The target is a minimum direct gap of 1.81 eV, with a tolerance of 0.05 eV, among 9 sheets that contain silicon. Each candidate is calculated separately with PBE in VASP 6.6.1.

The table lists the mean nearest-neighbour distance for each candidate, as obtained in earlier calculations.

<table>
<tr><th>candidate</th><th>mean nearest-neighbour distance (Å)</th></tr>
<tr><td>SiSe2</td><td>2.484</td></tr>
<tr><td>SiPS3</td><td>2.127</td></tr>
<tr><td>Si4Sn2As3P3</td><td>2.378</td></tr>
<tr><td>BeSiCS</td><td>1.900</td></tr>
<tr><td>Si4Pb2As3P3</td><td>2.390</td></tr>
<tr><td>Hg6Si2O7</td><td>1.833</td></tr>
<tr><td>Si4Ge2As3P3</td><td>2.343</td></tr>
<tr><td>Si2Pb2TeSe3S4</td><td>2.390</td></tr>
<tr><td>SiPbAs2</td><td>2.481</td></tr>
</table>

Earlier results for sheets that contain silicon show that those with a larger mean nearest-neighbour distance mostly have a smaller minimum direct gap. That guides the choice of the next candidate. I started with Si4Pb2As3P3 and got a minimum direct gap of 1.18 eV. The result is below the target, so I moved to a crystal with a smaller mean nearest-neighbour distance, namely SiPS3 at 2.127 Å. It gives 1.72 eV. To bring the value up, the next candidate has a smaller mean nearest-neighbour distance: BeSiCS (1.900 Å). The result is 1.77 eV. That is within the tolerance, so this crystal is the one being looked for.